Task for Mg5ZnO6 (C2/m): tune the biaxial strain in the (001) plane until the mean nearest-neighbour distance hits 2.073 Å, within 0.004 Å. All runs use PET-MAD-S 1.6 in UPET. The setup allows runs at -3, -2, -1 and 0 % and at no other settings.

We begin with -2 %, which yields 2.064 Å. We know that stretching a crystal usually moves its atoms apart. With the value too low, the next setting is -1 %, and it returns 2.083 Å. The search ends here without a setting that fits. Results for -2 % and -1 % lie on either side of 2.073 Å, and neither is close enough. Of the two, -2 % is closest, giving 2.064 Å. Interpolating linearly between them gives about -1.5 %.